## Biaxial strain in the (010) plane required for a target mean nearest-neighbour distance of Ba2ZnBi2 (Ibam)

The biaxial strain in the (010) plane is sought at which Ba2ZnBi2 (Ibam) has a mean nearest-neighbour distance of 3.1318 Å within 0.0040 Å. Each run is a MACE-MPA-0 calculation in MACE. The choice of setting is restricted to -3, -1.5, 0, +1.5 and +3 %.

First run: −1.5 %, with 3.0965 Å.

So far the value is too low, and stretching a crystal usually moves its atoms apart. This points to 0 %, which gives 3.1143 Å.

By a straight line through the last two results, the target lies at about +1.5 %. Run at the nearest setting, +1.5 %: 3.1327 Å.

The target 3.1318 Å is met within the tolerance, which ends the search after three runs.

Below, the same runs appear in the order in which they were carried out.

```
strain (%)  mean nearest-neighbour distance (Å)
−1.5                                     3.0965
0                                        3.1143
1.5                                      3.1327
```